To find the strain along [110] under uniaxial stress at which the mean nearest-neighbour distance of SiC (zinc blende) comes to 1.8718 Å, give or take 0.0002 Å, I did a series of LDA runs in CP2K. I have -2, -1, 0, +1 and +2 % to choose from when setting up runs, and nothing in between.

I started at +1 %, which gives 1.8711 Å. The result so far is too low. Since stretching a crystal usually moves its atoms apart, I moved to +2 %, which gives 1.8717 Å. This meets the target of 1.8718 Å within the tolerance, and I stopped after two runs.